## Setting the minimum optical phonon frequency of LiMg6GaO8 (P4/mmm) by adjusting the strain along [110] under uniaxial stress

Which strain along [110] under uniaxial stress brings the minimum optical phonon frequency of LiMg6GaO8 (P4/mmm) to 149 cm⁻¹, give or take 2 cm⁻¹? The calculations below, done with PBE in VASP, settle it. Settings other than -2, -1, 0, +1 and +2 % could not be run, so only those values are covered.

Starting at -1 %, the result is 144 cm⁻¹. To see which way to go from a value that is too low, a second run at -2 % is needed. It gives 149 cm⁻¹. That matches 149 cm⁻¹ within tolerance, so the search is done.